# Selection by band gap within crystals that contain oxygen

Among 9 crystals that contain oxygen, a crystal is sought whose band gap lies within 0.200 eV of 1.569 eV. The band gap is obtained candidate by candidate from G0W0@PBE calculations in VASP. Prior to these calculations, the crystal structures had been relaxed with PBE. The known values of mean atomic mass for the candidates are collected in the table below.

| candidate | structure | mean atomic mass (u) |
|---|---|---|
| YScAl2O6 | R32 | 28 |
| ScBiTeO2 | I4mm | 83 |
| Sr2TiSnO6 | Fm-3m | 44 |
| Y2SeO2 | P-3m1 | 58 |
| SiGeO4 | P6_3 | 27 |
| SnSiO4 | I-4 | 35 |
| ZrSiO4 | Cmmm | 31 |
| La2AlGaO6 | R-3 | 47 |
| TaSbO4 | Cmmm | 61 |

Earlier results for crystals that contain oxygen show that those with a higher mean atomic mass mostly have a smaller band gap, and this guides the choice of candidates.

1. The first candidate is YScAl2O6, whose band gap comes out as 6.376 eV.
2. The last result is too high, so a crystal with a higher mean atomic mass was taken next: TaSbO4, with a mean atomic mass of 61 u. It gave 1.526 eV.

The calculation for TaSbO4 gave 1.526 eV, which meets the target. This completes the search after two runs.